### Finding the biaxial strain in the (001) plane for a target band gap in Sc2InN3 (I4/mmm)

We look for the biaxial strain in the (001) plane that brings the band gap of Sc2InN3 (I4/mmm) to 2.346 eV (tolerance 0.003 eV), calculating with PBE0 in VASP 6.6.1. The crystal structures were relaxed beforehand with PBEsol. Settings available for runs: -0.75, 0, +0.75 and +1.5 %. Intermediate values are not covered.

A first run at 0 % yields 2.293 eV. This falls short of the target. A run at -0.75 % is needed to see which way to go, and it yields 2.247 eV. The last two runs, joined by a straight line, point to about +0.86 %. The closest setting we can use is +0.75 %, giving 2.338 eV. Still short of the target, so we continue in the same direction to +1.5 % and get 2.351 eV. Neither +0.75 % nor +1.5 % gives a result within the tolerance, although the target 2.346 eV lies between them and no setting lies in between. Of the two, +1.5 % is closer, with 2.351 eV. A linear estimate places the target at about +1.21 %.